At which thickness of a hydrogen-capped film with (10-10) faces does the electron affinity of SiGe (wurtzite) reach 3.71 eV, within 0.01 eV? Calculations with PBEsol in Quantum ESPRESSO answer this. The available settings are 6.8, 10.1, 13.5 and 16.9 Å, and no others.

The calculation at 13.5 Å comes first. It gives 3.68 eV.

Too low, and one run gives no direction. A second run follows at 10.1 Å. It gives 3.63 eV.

That step went the wrong way. A run at 16.9 Å, on the other side, gives 3.71 eV.

The value lies within the tolerance, so we stop.